Which of 9 crystals of space group I-42d has a formation energy of −0.5882 eV/atom, within 0.0300 eV/atom? To answer this, the formation energy is calculated with SG4 in VASP 6.6.1 for one candidate after another.

The known mean atomic mass of all candidates is listed below.

| candidate | mean atomic mass (u) |
|---|---|
| MgGeBi2 | 129 |
| MgGeN2 | 31 |
| MgGeAs2 | 62 |
| InCuSe2 | 84 |
| MgGeP2 | 40 |
| MgGeSb2 | 85 |
| CdPbAs2 | 117 |
| ScCuSe2 | 67 |
| CdPbP2 | 95 |

Since earlier results for crystals of space group I-42d mostly pair a higher mean atomic mass with a higher formation energy, the mean atomic mass of each candidate serves as a guide to its formation energy.

1. A first calculation for MgGeBi2 gives a formation energy of 0.1552 eV/atom.
2. That is too high. A candidate with a lower mean atomic mass is needed, so MgGeAs2 (62 u) comes next and gives −0.1853 eV/atom.
3. The result is above the target. We therefore move to a crystal with a lower mean atomic mass, namely MgGeN2 (31 u), which gives −0.6075 eV/atom.

This crystal meets the requirement, and the search ends here.